# Finding the biaxial strain in the (001) plane at which CaTiB4C4 (P4/m) reaches a target mean nearest-neighbour distance

At which biaxial strain in the (001) plane does the mean nearest-neighbour distance of CaTiB4C4 (P4/m) come to 1.684 Å, within 0.002 Å? This was determined from PBEsol calculations in VASP. Only the settings -3, -2, -1 and 0 % are accessible in the present set of runs.

Our initial setting of 0 % gives 1.714 Å. At this stage the result was too high. It is known that stretching a crystal usually moves its atoms apart, so -1 % was chosen next, giving 1.699 Å. At -2 %, the setting closest to the linear estimate of -2.0 %, the result is 1.684 Å. The result agrees with the target of 1.684 Å within the tolerance, so the search stopped here.

A full record of the runs, kept in the order of execution, is given in the table below.

| strain (%) | mean nearest-neighbour distance (Å) |
|---|---|
| 0 | 1.714 |
| -1 | 1.699 |
| -2 | 1.684 |